The question is at which strain along [0001] under uniaxial stress the transverse strain of CdTe (P6_422) reaches -0.661 %, within 0.080 %. I answer it with PET-MAD-S 1.6 calculations in UPET. For this check, calculations are possible at -2, -1, +1 and +2 % only, and I cannot add intermediate settings.

Starting point: -1 %, with a result of 0.387 %.

The value so far is too high. Since a crystal that is stretched in one direction usually shrinks across it, I moved to +2 %, which gave -0.829 %.

The runs at -1 % and +2 % bracket the target. The next run, at +1 %, gives -0.434 %.

No setting meets the target. The target of -0.661 % lies between the results for +1 % and +2 %, which are neighbours, but neither is within tolerance. The closest is +2 % with -0.829 %. A straight line between the two results reaches -0.661 % at about +1.6 %.